Locating the biaxial strain in the (111) plane at which AlNi (CsCl type) reaches a target Fermi velocity

The aim is to find the biaxial strain in the (111) plane that brings the Fermi velocity of AlNi (CsCl type) to 7.209 ×10⁵ m/s, within 0.009 ×10⁵ m/s. We answer this with PBE in CP2K 2026.2. The available settings are limited to -1.6, -0.8, 0, +0.8 and +1.6 %.

A first run at 0 % gives a value of 7.136 ×10⁵ m/s. This is too low, and a single run does not show which way to go, so we add a run at −1.6 %. It gives 7.203 ×10⁵ m/s. This satisfies the tolerance, and the search concludes.